Our task is to find, among 13 crystals of 5 elements, a crystal with a formation energy of -1.45 eV/atom, within 0.10 eV/atom. Each candidate gets its own PBEsol calculation in the unnamed plane-wave code.

Here is the mean atomic mass for all the candidates, known before we begin:

```
candidate	structure	mean atomic mass (u)
Ag6Au2Pb6BiSb	Amm2	163.4
Li5MoAsPN	Pmmm	27.8
Sr2Ti2P2OF2	I4/mmm	43.0
Ge2BiSbTeSe4	Cm	102.2
Zn2Hg2TeSe2S	P3m1	106.2
SrHfTiSnO6	Pmm2	52.9
HfTi2Nb3CN5	Cm	52.9
LiAsP3HO10	C2	21.0
Sn2Pb6Te2Se5S	Pm	135.2
YScGaInN4	R3m	46.8
Cs2InAgBrCl5	I4mm	74.6
GaCd2AgSeS3	Cm	72.2
Sr2ScMnO5F	Pmmm	37.4
```

If we look at earlier results for crystals of 5 elements, a higher mean atomic mass mostly comes with a higher formation energy. We choose the next candidate with that in mind.

The first candidate is Sr2Ti2P2OF2, which gives -2.46 eV/atom. The result is below the target, so we go for a higher mean atomic mass. With Cs2InAgBrCl5, at 74.6 u, we get -1.42 eV/atom. This crystal fits -1.45 eV/atom, and the search ends here after two runs.